Setting the maximum zone-centre phonon frequency without LO shift of Ti2N (rutile) by adjusting the biaxial strain in the (110) plane

Target: a maximum zone-centre phonon frequency without LO shift of 698.3 cm⁻¹ for Ti2N (rutile), within 6.0 cm⁻¹. The biaxial strain in the (110) plane is varied in HSE06 runs with the unnamed plane-wave code. We can run at -3, -2, -1 and 0 % only.

The first run, at 0 %, gives 661.4 cm⁻¹. The opening run took the outermost setting and fell short of the target. This leaves a single direction open. Moving to -2 % gives 714.5 cm⁻¹.

From the last two runs, a straight line points to about -1.4 %. Running at the nearest setting, -1 %, gives 685.1 cm⁻¹. The results for -2 % and -1 % lie on either side of the target 698.3 cm⁻¹, but neither is within tolerance. The closest is -1 % at 685.1 cm⁻¹. A straight line between the two results reaches the target at about -1.4 %.